A crystal with the wanted effective electron mass among crystals that contain selenium

Which of these 9 crystals that contain selenium has an effective electron mass of 0.150 mₑ, within 0.010 mₑ? The effective electron mass is calculated with r2SCAN+D4 in the unnamed code, one candidate at a time. The crystal structures were relaxed with r2SCAN before these calculations.

The band gap of every candidate is already known from earlier calculations:

```
candidate           band gap (eV)
Mg5HgSe2S4 (Cm)              2.07
MgZn4HgSe2S4 (Cm)            1.54
CuAg2SeC3S2N3 (Cm)           2.25
Cd2SeS (R3m)                 1.18
AlGaCdSe4 (I-4)              2.39
Li2AlInSeS3 (P1)             3.22
Mg3Zn2HgSe2S4 (Cm)           1.79
BeCd2Se3 (Cc)                1.78
CuAg2Se3C3N3 (Cm)            2.03
```

Among crystals that contain selenium, a larger band gap has mostly gone with a larger effective electron mass in earlier results, and the search uses that as a guide.

A first calculation for Li2AlInSeS3 gives an effective electron mass of 0.369 mₑ.

That is too high, so next comes a crystal with a smaller band gap: CuAg2SeC3S2N3, at 2.25 eV. It gives 0.542 mₑ.

With CuAg2SeC3S2N3, the result moved away from the target instead of toward it. The band gap isn't all that counts, so we go on with the search. Since that is too high, we pick Cd2SeS, whose band gap is smaller at 1.18 eV. Its result is 0.124 mₑ.

Since that is too low, we pick BeCd2Se3, whose band gap is larger at 1.78 eV. Its result is 0.149 mₑ.

That fits, so the search stops with this crystal.